This section determines the biaxial strain in the (001) plane for which TaNbO5 (Pm) attains a minimum direct gap of 4.2 eV, to within 0.1 eV, using HSE06 calculations in VASP. Before these calculations, the structures were relaxed with a different method, PBEsol. Runs can be carried out only at -1.2, 0, +1.2 and +2.4 %, so the answer has to be found among these settings.

The search begins at +2.4 %, where the result is 3.2 eV. The search began at one of the two extreme settings, and the value obtained there was too low. This leaves only the settings on a single side as options, and 0 % was run next. It gave 3.7 eV. This moved towards the target without reaching it. Continuing in the same direction, a run at −1.2 % gives 4.2 eV. This is within the tolerance, and the search ends here after three runs.